Search over strain along [100] under uniaxial stress for a target volume per atom of MgSiO3 (P2_1/c)

The task is to find the strain along [100] under uniaxial stress at which the volume per atom of MgSiO3 (P2_1/c) reaches 10.84 Å³, within 0.01 Å³. This is determined by calculations with rigid-ion Morse in LAMMPS. Only the settings 0, +1.2, +2.4 and +3.6 % can be run.

The search starts at +1.2 %, with a result of 10.76 Å³. Given that the present value is too low and that stretching a crystal usually gives it more volume, the appropriate next setting is +3.6 %. It gives 10.84 Å³. This is within the tolerance, and the search ends.